**Selecting from crystals of four elements by transverse speed of sound**

Among 11 crystals of four elements, a crystal with a transverse speed of sound of 2.004 km/s, within 0.100 km/s, is sought. The candidates are calculated individually with MACE-MPA-0 in MACE. Previous calculations give the following mean nearest-neighbour distances for the candidates.

<table>
<tr><th>candidate</th><th>structure</th><th>mean nearest-neighbour distance (Å)</th></tr>
<tr><td>Ti2Cr2CN3</td><td>Cmm2</td><td>2.020</td></tr>
<tr><td>La2Te2BrCl</td><td>Pmc2_1</td><td>3.139</td></tr>
<tr><td>Al3Cu3AgPt5</td><td>P2/m</td><td>2.639</td></tr>
<tr><td>NbCrMo2N4</td><td>P-3m1</td><td>2.146</td></tr>
<tr><td>Y5ScAs3Te3</td><td>Cm</td><td>2.883</td></tr>
<tr><td>Zr2Hf3CN4</td><td>Immm</td><td>2.274</td></tr>
<tr><td>TaW2CN2</td><td>Amm2</td><td>2.182</td></tr>
<tr><td>ZnPdRuPb</td><td>P4mm</td><td>2.736</td></tr>
<tr><td>TiAlWC</td><td>P6_3mc</td><td>2.261</td></tr>
<tr><td>AgSiBO4</td><td>I-4</td><td>1.643</td></tr>
<tr><td>NaHf2BiO6</td><td>R3</td><td>2.123</td></tr>
</table>

Earlier results for crystals of four elements show that those with a larger mean nearest-neighbour distance mostly have a lower transverse speed of sound. This relation guides the choice of the next candidate.

For the first candidate, TiAlWC, the transverse speed of sound comes out as 3.779 km/s. The value lies above the target. Moving to a larger mean nearest-neighbour distance, the next choice is La2Te2BrCl (mean nearest-neighbour distance: 3.139 Å), with the result 2.072 km/s. This crystal therefore meets the requirement, and the search concludes after two runs.